Pressure required for a target isotopically pure lattice thermal conductivity at 300 K in GaP (zinc blende)

At which pressure does the isotopically pure lattice thermal conductivity at 300 K of GaP (zinc blende) reach 107 W/(m K), within 1 W/(m K)? This is answered with PET-MAD-S 1.6 calculations in UPET. The available settings are limited to 0, 0.5, 1 and 1.5 GPa.

Starting at 0 GPa, the calculation gives 105 W/(m K). The first run used the setting at one end of the range, and its value came out too low. That leaves only the settings on one side, so 0.5 GPa is tried next. It gives 111 W/(m K). No setting meets the tolerance. The target 107 W/(m K) lies between the results of the neighbouring settings 0 GPa and 0.5 GPa, but neither is close enough. The closest is 0 GPa, at 105 W/(m K). Linear interpolation between the two reaches the target at about 0.17 GPa.